Determination of the pressure that yields a prescribed band gap in Ga3AlN4 (P3m1)

For Ga3AlN4 (P3m1), the pressure giving a band gap of 3.63 eV within 0.03 eV is searched for, using r2SCAN as implemented in GPAW. The crystal structures had previously been relaxed with PBEsol. The settings considered here are restricted to 0, 5, 10 and 20 GPa.

At 0 GPa, a value of 2.96 eV is obtained.

The first calculation used the setting at one end of the range and gave a value below the target. The search was accordingly restricted to the remaining side, where 5 GPa yielded 3.15 eV.

A straight line through the last two runs reaches the target at about 17.6 GPa. The nearest available setting, 20 GPa, gives 3.61 eV.

With this value, the target of 3.63 eV is met within the tolerance, so the search was ended after three runs.